## The share of Pt replaced by Pd needed for a chosen density in Pt (fcc)

The question is at which share of Pt replaced by Pd the density of Pt (fcc) reaches 14.2 g/cm³, within 0.5 g/cm³. We answer it with PBE calculations in Quantum ESPRESSO. Only 0, 25, 50, 75 and 100 % are possible settings for a run here.

At 100 % the result is 11.5 g/cm³.
The first run used a setting at the end of the range. Its result was too low. Only settings on one side remain. The next run uses 50 %. It gives 16.2 g/cm³.
From the last two runs, a straight line gives about 71 %. Closest available is 75 %, which gives 13.9 g/cm³.
The result matches 14.2 g/cm³ within the tolerance, which ends the search after three runs.